For YZr2Al3Ni3 (Imm2), the biaxial strain in the (001) plane is varied until the density is within 0.01 g/cm³ of 5.97 g/cm³. All runs use MACE-MPA-0 in MACE. The data set contains runs at -2.4, -1.2, 0, +1.2 and +2.4 % and at no other settings.

A first calculation at 0 % gives 5.83 g/cm³. Value so far: too low. Physically, stretching a crystal usually lowers its density. The search therefore moves to −2.4 %, with the result 5.97 g/cm³. That lies within the tolerance, so no further runs are made.